We look for the share of In replaced by Sc that brings the formation energy of InAlN2 (P3m1) to -1.398 eV/atom, within 0.050 eV/atom, using PBE calculations in the unnamed plane-wave code. We can compute the crystal only at 0, 33.3, 66.7 and 100 %.

Starting at 33.3 %, we get -0.810 eV/atom. That is too high, and one run does not show which way to go, so we try 0 %. It gives -0.502 eV/atom. Fitting a straight line to the last two runs, we expect the target at about 97 %. The run at 100 %, the nearest setting, returns -1.433 eV/atom. This one is within the tolerance, and the search finishes.